## Locating a chosen effective hole mass among crystals that contain gallium

Among 14 crystals that contain gallium, we look for one whose effective hole mass comes to 1.206 mₑ, allowing 0.030 mₑ. The effective hole mass is obtained with revPBE+D3(BJ) in CP2K, candidate by candidate. The structures used here are those obtained from a preceding relaxation with PBEsol. For every candidate the minimum direct gap is already known from earlier calculations. The table below collects these values.

| candidate | structure | minimum direct gap (eV) |
|---|---|---|
| Al3GaInAs5 | Imm2 | 1.0 |
| LiGaTeS | R3m | 1.6 |
| Al3GaInP5 | Imm2 | 1.5 |
| GaCu2BTe4 | I-4 | 0.9 |
| Al2Ga2InAs5 | I-4m2 | 0.7 |
| La2AlGaO6 | I4/m | 3.6 |
| Al4GaInN6 | P3m1 | 1.6 |
| Al3GaInSb5 | Imm2 | 0.7 |
| AlGa2In2P5 | R3m | 1.0 |
| AlGaIn2S6 | P-6m2 | 0.4 |
| GaCu2BS4 | I-4 | 1.8 |
| Al4GaAs4P | R3m | 1.4 |
| SrGa2As2 | P2_1/c | 1.3 |
| GaInN2 | Cm | 0.6 |

Among crystals that contain gallium, a larger minimum direct gap has mostly gone together with a larger effective hole mass in earlier results, and the search makes use of this. A first calculation, for Al3GaInSb5, yields an effective hole mass of 0.123 mₑ. Being too low, the value points to a larger minimum direct gap. Accordingly, La2AlGaO6 (3.6 eV) is calculated next, giving 1.218 mₑ. The search ends here. For La2AlGaO6 the value is 1.218 mₑ, close enough to 1.206 mₑ, and two runs were made in all.